We look for the biaxial strain in the (001) plane that gives ZrVW (Imma) a volume per atom of 17.45 Å³, to within 0.01 Å³. Each run is a PET-MAD-S 1.6 calculation in UPET. Only a limited set of settings is available. It consists of -1.5, -1, -0.5 and 0 %.

We start at 0 %. The result is 17.64 Å³. We know that stretching a crystal usually gives it more volume. The current value is too high. This points to -0.5 % as the next setting. The result is 17.54 Å³.

Next comes a linear estimate. The last two runs point to about -0.95 %. At -1 %, the closest setting, the result is 17.45 Å³. The result matches 17.45 Å³ within the tolerance. We stop here.